Task: find the share of Ge replaced by Sn at which the density of SiGe3 (P-4m2) reaches 5.20 g/cm³, within 0.02 g/cm³. Each trial is a PBEsol calculation in the unnamed code. You may choose from 0, 33.3, 66.7, 83.3 and 100 %, and no other settings are possible.

At 66.7 %, the first run gives 5.06 g/cm³.

This is too low, and a single run does not show which way to go, so a second run is made at 33.3 %. It gives 4.91 g/cm³.

Taking a straight line through the last two points, the target falls at about 98 %. Running at the nearest setting, 100 %, gives 5.19 g/cm³.

So the answer is 100 %, where the value is 5.19 g/cm³. It took three runs to reach 5.20 g/cm³.